I need the shear strain between [001] and [100] at which VWC2 (Pmm2) has a mean nearest-neighbour distance of 2.141 Å, with a tolerance of 0.002 Å. To find it I ran PET-OMat-S calculations in UPET 0.3.1 at several settings. I can run the calculation at 0, +1.2, +2.4 and +3.6 % and at no other setting.

My first setting was +2.4 %, which gives 2.130 Å.

Too low. A single run gives no direction, so I added a run at +1.2 % and got 2.142 Å. The result is within tolerance of the target, so no further runs are needed. Total: two runs.